This search targets a volume per atom of 18.4 Å³, within 0.1 Å³, for TaWS4 (P-6m2). The variable is the biaxial strain in the (0001) plane, and rev-vdW-DF2 calculations in CP2K supply each value. Runs are available at -2, -1, 0, +1 and +2 % and at no other settings.

A first run at 0 % returns 18.7 Å³.

The current result is too high, and stretching a crystal usually gives it more volume. The next run therefore uses -2 % and yields 18.1 Å³.

The linear estimate from the last two runs points to about -1.0 %. We run the nearest available setting, -1 %, and obtain 18.4 Å³.

With this result inside the tolerance, the search concludes.